This page records a search among 11 crystals with the half-Heusler structure for a Grüneisen parameter of 1.319, within 0.020. Each candidate is calculated in turn with PBEsol in Quantum ESPRESSO 7.5. The bulk modulus of each candidate, known from earlier calculations, is listed in the table below.

| candidate | bulk modulus (GPa) |
|---|---|
| ScPtSb | 126 |
| LiInSn | 41 |
| RuWSi | 243 |
| YAuPb | 81 |
| MgAgSb | 67 |
| PtIrSi | 261 |
| YNiSb | 102 |
| MgNiAs | 102 |
| LiCdAs | 53 |
| YPtSb | 111 |
| LiZnP | 73 |

For crystals with the half-Heusler structure, earlier results indicate that the Grüneisen parameter is mostly larger when the bulk modulus is higher. This trend was applied when selecting candidates.

A first calculation for MgAgSb yields 1.840. The result is above the target. LiInSn, whose bulk modulus is lower (41 GPa), is calculated next, and 1.279 is obtained. Fitting a straight line to the last two results gives a bulk modulus of about 43 GPa. So LiCdAs is next, at 53 GPa. Its result is 1.317. This crystal is therefore the one that was sought, and the search ends after three runs.